Among 8 crystals of space group P2/m, a crystal with a formation energy of -2.347 eV/atom, within 0.040 eV/atom, is sought. Calculations with MACE-MPA-0+D3(BJ) in MACE are carried out for one candidate after another.

Listed below, for each candidate, is the volume per atom as obtained in earlier calculations.

```
candidate,volume per atom (Å³)
ZrHf2TiS8,21.2
MgZnH4O4,8.1
HfSnSe2S2,23.7
Sb4Te3S3,27.7
GaCuI4,30.3
AgBiH4O4,11.1
ZrHf2SnS8,22.0
HfGeSn2O8,11.7
```

Among crystals of space group P2/m, a larger volume per atom has mostly been found together with a higher formation energy in earlier results, and the selection was guided accordingly. First, ZrHf2TiS8 is calculated, giving a formation energy of -1.594 eV/atom. With the result too high, HfGeSn2O8 is taken next, as its volume per atom of 11.7 Å³ is smaller. It gives -2.339 eV/atom. The target of -2.347 eV/atom is matched within the tolerance by this crystal, and the search was closed after two runs.